The task is to find which of 8 films that contain fluorine has a band gap of 7.0 eV, within 0.2 eV. The band gap is calculated for one candidate at a time with HSE06 in the unnamed plane-wave code. Earlier calculations provide the mean nearest-neighbour distance for the candidates as follows.

```
candidate      crystal structure    film  mean nearest-neighbour distance (Å)
CaF2(311)               fluorite  11.4 Å                                 2.24
SrGeF6(110)                Fm-3m  14.9 Å                                 1.87
Sr2NF(001)                 Fd-3m  10.6 Å                                 2.55
BaMgF4(010)               Cmc2_1  14.6 Å                                 2.08
Ca2SF2(11-20)              P-3m1   9.7 Å                                 2.39
BaNiF6(11-20)               R-3m   7.3 Å                                 1.89
BaAgSeF(100)              P4/nmm   6.5 Å                                 2.58
La2SeNF(110)                C2/m  15.1 Å                                 2.45
```

The choice of candidate follows a trend from earlier results for films that contain fluorine: where the mean nearest-neighbour distance is larger, the band gap is mostly smaller. For BaNiF6(11-20), the first candidate, the result is 4.3 eV. Since the value is below the target, a crystal with a smaller mean nearest-neighbour distance is chosen next. This is SrGeF6(110), at 1.87 Å, and it gives 7.0 eV. The result is close enough to the target, and the search stops at this crystal.